We want to find the strain along [010] under uniaxial stress at which W2MoO9 (Cmmm) has a mean nearest-neighbour distance of 1.895 Å, to within 0.001 Å, using PET-OMAD-S calculations in UPET. Calculations are available only at the following settings: -2.25, -1.5, -0.75 and 0 %.

The search opens with a run at 0 %, which gives 1.901 Å.

The value so far is too high. Since stretching a crystal usually moves its atoms apart, the next setting to try is -0.75 %, which gives 1.898 Å.

A linear estimate from the last two points puts the target near -1.50 %, so we run at -1.5 %, the closest setting, and obtain 1.894 Å.

With that, the target is met within the tolerance, and the search ends.